# Finding a crystal with a set band gap among crystals of space group R3

Which of 12 crystals of space group R3 reaches a band gap of 2.388 eV, within 0.200 eV? We answer this with SCAN in GPAW, calculating one candidate at a time. The calculations start from structures already relaxed with PBEsol.

We already know the mean atomic mass of every candidate, as the following table shows.

| candidate | mean atomic mass (u) |
|---|---|
| Co4Si3Ge | 49.1 |
| AlGa2InO6 | 37.7 |
| La2GaInO6 | 55.8 |
| AlInO3 | 38.0 |
| Ni4Si3Ge | 49.0 |
| ScGa2InO6 | 39.5 |
| Sc2GaInO6 | 37.0 |
| MgCdSn2O6 | 47.0 |
| ZrCdAu6Se6 | 132.8 |
| GaIn3O6 | 51.0 |
| AlGa2InS6 | 47.4 |
| LuAlGa2O6 | 43.7 |

For crystals of space group R3, earlier results link a higher mean atomic mass to a smaller band gap in most cases, and the choice of the next candidate follows this trend.

For Ni4Si3Ge, the first candidate, the calculation yields 0.000 eV. That is too low, so the next candidate has a lower mean atomic mass: Sc2GaInO6, at 37.0 u. It gives 4.385 eV. From a straight line through the last two points, the target lies at a mean atomic mass near 42.5 u. The nearest remaining crystal, LuAlGa2O6 at 43.7 u, returns 3.782 eV. To bring the value down, the next candidate is AlGa2InS6, with a higher mean atomic mass of 47.4 u. It gives 1.372 eV. To raise the value, the next candidate is MgCdSn2O6, with a lower mean atomic mass of 47.0 u. It gives 2.327 eV. That matches the target of 2.388 eV within the tolerance, and the search ends after five runs.